Among 8 crystals of three elements, I searched for the one whose minimum direct gap is 0.478 eV, with a tolerance of 0.090 eV. I calculated the minimum direct gap for each candidate in turn using r2SCAN+D4 in VASP 6.6.1. All structures were taken from an earlier relaxation with PBEsol. The candidates and their known mean atomic mass are given in the following table.

```json
[
  {"candidate": "AlGaSe3", "structure": "Cm", "mean atomic mass (u)": 66.7},
  {"candidate": "InAlSb2", "structure": "P3m1", "mean atomic mass (u)": 96.3},
  {"candidate": "LiCu3O2", "structure": "R-3m", "mean atomic mass (u)": 38.3},
  {"candidate": "NaLi2O3", "structure": "Amm2", "mean atomic mass (u)": 14.1},
  {"candidate": "AlGaO3", "structure": "Pnma", "mean atomic mass (u)": 28.9},
  {"candidate": "BaAg2S2", "structure": "P-3m1", "mean atomic mass (u)": 83.4},
  {"candidate": "Al2GaAs3", "structure": "Imm2", "mean atomic mass (u)": 58.1},
  {"candidate": "CsAuBr3", "structure": "I4/mmm", "mean atomic mass (u)": 113.9}
]
```

My choice was guided by a trend in earlier results for crystals of three elements: those with a higher mean atomic mass mostly have a smaller minimum direct gap.

The first candidate I calculated was Al2GaAs3, and its minimum direct gap came out as 1.937 eV. Because the result was too high, I looked for a higher mean atomic mass and chose InAlSb2 at 96.3 u. I got 0.914 eV. The straight line through the two most recent results meets the target at a mean atomic mass of about 112.6 u. The nearest candidate still left was CsAuBr3 (113.9 u), which gave 0.446 eV. I took this crystal as the answer, having made three runs.